Problem: at which biaxial strain in the (100) plane does the mean nearest-neighbour distance of Nb2Ge2BiSb (P4mm) reach 2.7624 Å, within 0.0008 Å? We answer this with calculations using PBEsol in VASP 6.6.1. The allowed settings are -1.6, -0.8, 0, +0.8 and +1.6 %, and no others.

We begin at -1.6 %. The result is 2.7400 Å.

The value so far is too low. We know that stretching a crystal usually moves its atoms apart. This tells us which side to search. The next setting is -0.8 %, and it gives 2.7475 Å.

A linear estimate from the last two runs gives about +0.79 %. The nearest setting we can use is +0.8 %. There the value is 2.7601 Å.

That step was in the right direction, but too short. The next run is at +1.6 %. It yields 2.7642 Å.

The results for +0.8 % and +1.6 % lie on either side of 2.7624 Å. These two settings are neighbours. Neither is within the tolerance. We therefore keep +1.6 %, whose result is 2.7642 Å. The target would be reached at about +1.25 % on a straight line between them.